# Finding the biaxial strain in the (0001) plane at which LaGa2Rh3 (P6/mmm) reaches a target strain normal to the plane

The question here is at which biaxial strain in the (0001) plane the strain normal to the plane of LaGa2Rh3 (P6/mmm) reaches 0.89 %, within 0.20 %, and we answer it with PBEsol calculations in VASP 6.6.1. What we have to work with is a fixed set of settings, namely -2, -1, +1 and +2 %.

Beginning at +2 %, the result is -1.89 %.

What we have so far is too low. Physics helps here: a crystal that is stretched in a plane usually gets thinner across it. Following that, the next setting is -1 %, and it gives 0.87 %.

At -1 % the result is 0.87 %, close enough to 0.89 %, and the search ends after two runs.